## Searching crystals of space group P-6m2 that contain selenium for a wanted elastic constant C12

To find which of 12 crystals of space group P-6m2 that contain selenium comes within 2.00 GPa of an elastic constant C12 of 53.14 GPa, I ran PBEsol in VASP for one candidate at a time.

For each candidate, the formation energy is known from previous calculations:

```
candidate,formation energy (eV/atom)
Y4AsPSe3,-1.409
MgHgSe2,-0.610
MgPbSeS,-0.872
MgZnSe2,-0.809
MgCuSe2,-0.551
Ba3SeS2,-2.071
AlGaIn2Se6,-0.458
Pb3Te2Se,-0.374
Ca3Te2Se,-1.694
Ba3Te2Se,-1.783
MgSnSe2,-0.676
MgCdSe2,-0.819
```

The choice of candidates rests on earlier results for crystals of space group P-6m2 that contain selenium: those with a higher formation energy mostly have a higher elastic constant C12.

For Ba3SeS2, the first candidate, the result is 31.24 GPa. Since the value is too low, the next choice is Y4AsPSe3, whose formation energy is higher at −1.409 eV/atom. The result is 52.45 GPa. This is the crystal I was looking for, so the search ends here.